The biaxial strain in the (100) plane at which ReWS4 (Cm) reaches a set density

The task is to find the biaxial strain in the (100) plane at which the density of ReWS4 (Cm) reaches 7.88 g/cm³, within 0.02 g/cm³. Calculations with PBE+D3(BJ) in VASP answer this. Calculations are available only at -1.5, 0, +1.5 and +3 %.

A first calculation at 0 % yields 8.02 g/cm³. A result that is too high calls for a change of setting. The change is chosen because stretching a crystal usually lowers its density. +1.5 % is taken next. It yields 7.88 g/cm³. The target of 7.88 g/cm³ is reached within the tolerance. The search ends after two runs.